The task: among 10 crystals of three elements, find one with a Debye temperature of 265 K, within 5 K. Each candidate takes a SevenNet-l3i5 calculation in SevenNet, run one after another. Each candidate's mean atomic mass is already available:

| candidate | structure | mean atomic mass (u) |
|---|---|---|
| RuMoSi | half-Heusler | 75.0 |
| LaSc2S3 | Immm | 54.2 |
| MnCrSb2 | Pnnm | 87.6 |
| Si3Pb4C | P3m1 | 115.6 |
| Zn6TeS5 | P3m1 | 56.7 |
| CoRuSi4 | R-3m | 45.4 |
| Mg3Al2O6 | R3m | 20.3 |
| HfTiCl6 | Fm-3m | 54.9 |
| Mn3BeSe4 | P-43m | 61.2 |
| CdSnO3 | C2/m | 55.8 |

Earlier results for crystals of three elements show that those with a higher mean atomic mass mostly have a lower Debye temperature. We use this to guide the choice.

Candidate one is HfTiCl6, and its Debye temperature is 278 K. To come down, we choose Zn6TeS5, whose mean atomic mass is higher, at 56.7 u. Its result is 268 K. So this is the crystal we wanted, found after two runs.